**Which of the crystals that contain carbon has the required density**

We look among 10 crystals that contain carbon for one with a density of 12.20 g/cm³, to within 0.30 g/cm³. Each candidate is calculated separately with PBEsol in Quantum ESPRESSO. The candidates and their known mean atomic mass are listed below.

```
candidate   structure  mean atomic mass (u)
TiTaWC3          P3m1                  74.8
ZrTiMoC         P-6m2                  61.8
Si5C3              Pm                  22.1
BaCO3            C2/m                  39.5
Hf2Ti3C2N3         Cm                  56.7
TaRuCN           P3m1                  77.0
ZrNbCN         P4/mmm                  52.5
Nb2VCN2         P-6m2                  46.1
Si2Sn3C3         P3m1                  56.0
HfMoCN            R3m                  75.1
```

Earlier results for crystals that contain carbon show that those with a higher mean atomic mass mostly have a higher density. We use this to guide the choice of the next candidate. First up is HfMoCN, with a calculated density of 11.47 g/cm³. Since the value is too low, the next choice is TaRuCN, whose mean atomic mass of 77.0 u is higher. It yields 12.21 g/cm³. TaRuCN, at 12.21 g/cm³, is close enough to 12.20 g/cm³, and the search ends.